The thickness of a film with (100) faces at which the minimum direct gap of Mg3Zn2O5 (C2/m) reaches 0.15 eV, within 0.01 eV, is determined from PBEsol calculations performed with Quantum ESPRESSO 7.5. Calculations were restricted to 4.3, 8.7, 13 and 17.3 Å.

The search is started at 13 Å, where 0.26 eV is obtained. Being too high, this value is followed by a second run at 4.3 Å, which is needed to determine the direction of change and gives 0.15 eV. This result is within the tolerance, so the search was concluded.